## Finding the share of As replaced by Sb that gives GaIn5As6 (Cm) the lattice parameter a I want

The aim is to locate the share of As replaced by Sb for which the lattice parameter a of GaIn5As6 (Cm) comes to 19.222 Å within 0.070 Å, using PBEsol in VASP. Only 0, 16.7, 50, 83.3 and 100 % are available as settings for the runs.

The first run, at 83.3 %, gives 19.577 Å. That is too high, and since a single run does not show which way to go, a second run was made at 16.7 %, giving 18.720 Å. A linear estimate from the last two results points to roughly 56 %. Running at 50 %, the nearest setting to that, gives 19.187 Å. This is close enough to the target of 19.222 Å, and the search ends after three runs.